**Selecting from crystals that contain strontium by formation energy**

Among 9 crystals that contain strontium, we seek one with a formation energy of -2.7364 eV/atom (within 0.1000 eV/atom). Candidates are calculated singly, with r2SCAN+D3(BJ)-ATM in the unnamed plane-wave code, until one meets this.

Earlier calculations give the volume per atom for every candidate, as set out in the following table.

```
candidate   structure  volume per atom (Å³)
BaSrZrHfO6   P4_2/mmc                14.346
SrCa4O5          C2/m                14.322
SrHgPI           Pmm2                33.860
Sr2SnO4          Cmce                14.752
SrCdSn2P4         I-4                27.463
BaSrZr2O6       I-42m                14.296
SrGa2          P6/mmm                25.331
Sr2HfGeO6       Fm-3m                12.245
Sr2TaAlO6       Fm-3m                11.732
```

Since earlier results for crystals that contain strontium show the formation energy mostly to be higher when the volume per atom is larger, the candidates are chosen with this in mind.

First, BaSrZr2O6 is calculated, giving -3.6266 eV/atom. The result is below the target. We therefore move to a larger volume per atom and take BaSrZrHfO6 (14.346 Å³), which gives -3.6417 eV/atom. This goes against the rule of thumb: BaSrZrHfO6 lies further from the target than before. Volume per atom is therefore not all that matters, and we carry on. As the result lies below the target, the next choice is SrGa2, with a larger volume per atom of 25.331 Å³. It gives -0.6100 eV/atom. Since the value exceeds the target, the next candidate should have a smaller volume per atom. This is Sr2SnO4, at 14.752 Å³, which yields -2.6978 eV/atom. Since this agrees with -2.7364 eV/atom, the crystal sought has been found, after four runs.